**Finding a crystal with a chosen density among crystals of four elements**

The aim is to find which of 12 crystals of four elements has a density of 4.8 g/cm³, within 0.1 g/cm³. The density is calculated for one candidate at a time with MACE-MPA-0 in MACE 0.3.16. Each candidate's mean atomic mass is known in advance and is given in the following table.

```
candidate    structure  mean atomic mass (u)
BaPd2AsP        P4/mmm                 91.21
Ba3ZrTi2O9        Cmmm                 49.53
Na2NbBiO6          R-3                 44.39
BaReBiSb        I4/mmm                163.57
SnPb4Te3S2        R-3m                139.44
Al4GaSbAs4         R3m                 59.91
Li2PbSb2O7      I4/mmm                 48.05
Zr2InTlO6         Amm2                 59.76
Ba4SrZr5O15       Cmmm                 53.32
K2TiPbO4         I-4m2                 49.66
HfRuSn2O6       P4/mmm                 61.30
Cu4SiGeO8          I-4                 34.49
```

The next candidate was chosen using a trend from earlier results for crystals of four elements: a higher mean atomic mass mostly goes with a higher density.

Ba4SrZr5O15 is calculated first, with a result of 5.8 g/cm³. Because this is too high, we move to a lower mean atomic mass and calculate Cu4SiGeO8, whose mean atomic mass is 34.49 u. This gives 4.8 g/cm³. This is within the tolerance, and the search ended after two runs with this crystal.